# Determination of the biaxial strain in the (001) plane that gives Si2GeSn (P-4m2) a specified density

The search concerns Si2GeSn (P-4m2) and asks which biaxial strain in the (001) plane brings its density to 4.37 g/cm³, within 0.01 g/cm³. The answer is obtained from LDA calculations in GPAW 26.7.0. Calculations are available only at -2, -1, 0, +1 and +2 %.

Initially, a run is made at -2 %. It returns 4.48 g/cm³. Stretching a crystal usually lowers its density, as is known. As the value so far is too high, the search continues with 0 %, which produces 4.37 g/cm³. The result meets the target of 4.37 g/cm³ within the tolerance, so the search stops after two runs.